Strain along [010] under uniaxial stress needed for a chosen minimum direct gap in TaNb2VO10 (Pm)

At which strain along [010] under uniaxial stress does the minimum direct gap of TaNb2VO10 (Pm) reach 1.90 eV, within 0.01 eV? We answer this with r2SCAN calculations in VASP 6.6.1. The relaxed structures come from PBE. We can only run the calculations at -2.4, -1.2, 0, +1.2 and +2.4 %.

A first calculation at 0 % returns 1.97 eV.

The value is too high, but the direction is not yet known. A second run at −1.2 % gives 2.03 eV.

From the last two runs, a straight line hits the target at roughly +1.4 %. At +1.2 %, the closest setting, the result is 1.90 eV.

That matches 1.90 eV within the tolerance, and the search is done.